Calculations with PBEsol in GPAW 26.7.0 determine at which biaxial strain in its plane the maximum zone-centre phonon frequency without LO shift of WS2 (single layer) reaches 442.6 cm⁻¹ within 0.5 cm⁻¹. Computations were restricted to -1, -0.5, 0, +0.5 and +1 %.

A first run at 0 % gives 438.4 cm⁻¹. This falls short of the target, and a single point does not show which way to move. A run at +0.5 % gives 436.0 cm⁻¹.

A linear estimate from the last two runs puts the target at about −0.88 %. The nearest setting available is −1 %, which gives 442.9 cm⁻¹. This meets the target within tolerance, which ends the search.